Here the search runs over 14 crystals of three elements: the aim is a longitudinal speed of sound of 2.869 km/s, within 0.100 km/s, and each candidate is calculated on its own with MACE-MPA-0 in MACE.

Earlier calculations already give the mean nearest-neighbour distance of each candidate, as the table below shows.

```
candidate	structure	mean nearest-neighbour distance (Å)
Ge5SnN8	I-4	1.878
In5As4P	I-4m2	2.655
CoNi3Pd2	Amm2	2.516
Al4CuRh	C2/m	2.627
WSiC2	P6_3mc	1.922
Zr3C2N	P-3m1	2.324
TiFeP	half-Heusler	2.375
CdPb2Te3	P-3m1	3.177
ScNbO4	C2/c	1.955
Co5IrW2	Amm2	2.520
GaInO3	P6_3/mmc	2.016
Li2LaAl	Heusler	3.012
PtRhSi	half-Heusler	2.449
Hf5NbN6	C2/m	2.235
```

Earlier results for crystals of three elements show that those with a larger mean nearest-neighbour distance mostly have a lower longitudinal speed of sound, which helps to guide the choice. The search opens with GaInO3, and the result is 6.289 km/s. Too high, so we turn to a larger mean nearest-neighbour distance, choosing CdPb2Te3 (3.177 Å), which gives 2.847 km/s. This crystal is the one the search set out to find.